At which thickness of a hydrogen-capped film with (0001) faces does the electron affinity of Si (P6_3/mmc) reach 3.70 eV, to within 0.01 eV? We answer this with SCAN calculations in VASP 6.6.1. All calculations start from structures relaxed with PBE. The set of possible settings is limited to 9.5, 12.7, 15.9 and 19.1 Å.

Our first run is at 15.9 Å. It yields 3.81 eV. The result lies too high. A single run shows no direction, so we add one at 9.5 Å, giving 3.70 eV. That meets the target: at 9.5 Å, the result is 3.70 eV, after two runs in all.